We search 12 single layers that contain fluorine for a band gap of 3.583 eV, with a tolerance of 0.200 eV, calculating one candidate at a time with r2SCAN in VASP.

For each candidate the mean nearest-neighbour distance is known from earlier work, and the values are shown below.

| candidate | mean nearest-neighbour distance (Å) |
|---|---|
| PbClF | 2.6963 |
| SrSnI2F2 | 2.7925 |
| CsF | 2.9034 |
| RbF | 2.7635 |
| BiOF | 2.4147 |
| V2Br3Cl2F | 2.2692 |
| InF | 2.3036 |
| PbBrF | 2.7490 |
| MnF2 | 2.1325 |
| Mg2Br3F | 2.4735 |
| V2Br3ClF2 | 2.2313 |
| V2Br3F3 | 2.1926 |

Previous work on single layers that contain fluorine shows that a larger mean nearest-neighbour distance mostly comes with a larger band gap, which gives us a sensible order in which to try the candidates.

1. The search begins with V2Br3F3, for which the result is 0.000 eV.
2. The result is below the target, so we move to a crystal with a larger mean nearest-neighbour distance. We choose PbBrF (2.7490 Å), which gives 3.490 eV.

This is the crystal we were looking for, so the search stops here.